Goal: the biaxial strain in the (001) plane at which CaF2 (fluorite) has a volume per atom of 13.32 Å³, within 0.03 Å³. Calculations with PBE+D3(BJ) in VASP. Settings other than -3, -2, -1 and 0 % cannot be run.

The first setting, -1 %, gives 13.49 Å³. The value is too high. Since stretching a crystal usually gives it more volume, the next setting is -2 %, which gives 13.30 Å³. That meets the target of 13.32 Å³ within tolerance after two runs. Search complete.